Finding the pressure that gives ZrRu (CsCl type) the wanted lattice parameter a

Which pressure gives ZrRu (CsCl type) a lattice parameter a of 3.250 Å, within 0.002 Å? Calculations with r2SCAN in VASP 6.6.1 will tell us. Before guessing, remember that the setting can only be 0, 2, 4 and 8 GPa, because those are the runs we are able to do.

At 0 GPa, the first calculation comes out at 3.261 Å.

We are too high at this point. The physics helps here: pressure usually shortens the lattice parameters. So we move to 4 GPa, and that gives 3.239 Å.

A straight line through the last two runs hits the target at about 2.0 GPa. The nearest available setting is 2 GPa, and there we get 3.250 Å.

That is within the tolerance, so we stop.